Using r2SCANh in VASP 6.6.1, we look for the pressure that gives SiGe (zinc blende) a minimum direct gap of 2.86 eV, within 0.03 eV. The crystal structures had been relaxed beforehand with another method, r2SCAN. Calculations are available only at the following settings: 0, 1.5, 3, 4.5 and 6 GPa.

We begin at 0 GPa and obtain 2.66 eV.

A value that is too low at the very edge of the range leaves only one side to search. Of the settings on that side, 1.5 GPa comes next. It gives 2.86 eV.

This is close enough to the target, and no further run is needed.